This section describes a search among 16 films with (100) faces for an electron affinity of 3.142 eV, within a tolerance of 0.100 eV. Each candidate was calculated in turn with PBE as implemented in GPAW 26.7.0.

From earlier calculations, the band gap of each candidate is known. We list these values here.

| candidate | crystal structure | film | band gap (eV) |
|---|---|---|---|
| Ge5C(100) | Imm2 | 3.8 Å | 0.741 |
| Ga3Sb2As(100) | Imm2 | 8.6 Å | 0.726 |
| SrCdGeTe4(100) | P-42m | 21.0 Å | 0.283 |
| NaAuO2(100) | C2/m | 11.9 Å | 0.910 |
| ZrO2(100) | I4_1/amd | 4.0 Å | 4.007 |
| CdSiO3(100) | C2/m | 6.7 Å | 2.300 |
| Bi2Se3(100) | Pnma | 17.5 Å | 0.950 |
| Tl2Ag2AsCl(100) | Pmn2_1 | 9.2 Å | 0.534 |
| Ba4In2Te2S5(100) | P4/mbm | 12.7 Å | 2.068 |
| K4NaCl5(100) | C2/m | 12.8 Å | 3.720 |
| Mg2ZnO3(100) | C2/m | 6.4 Å | 2.302 |
| InBiO3(100) | Pnma | 12.2 Å | 1.949 |
| CsLiBr2(100) | P4/nmm | 13.1 Å | 4.204 |
| AlIn2AsP2(100) | Imm2 | 4.2 Å | 1.909 |
| Zn2CdS3(100) | I-4m2 | 5.9 Å | 1.973 |
| AlGa2As3(100) | I-4m2 | 4.1 Å | 1.612 |

The choice is guided by earlier results for films with (100) faces: those with a larger band gap mostly have a smaller electron affinity.

For the first candidate, CdSiO3(100), the calculation yields an electron affinity of 4.684 eV. This is above the target, so we turned to ZrO2(100), whose band gap of 4.007 eV is larger. Its result is 3.088 eV. The search is complete: this is the crystal being looked for.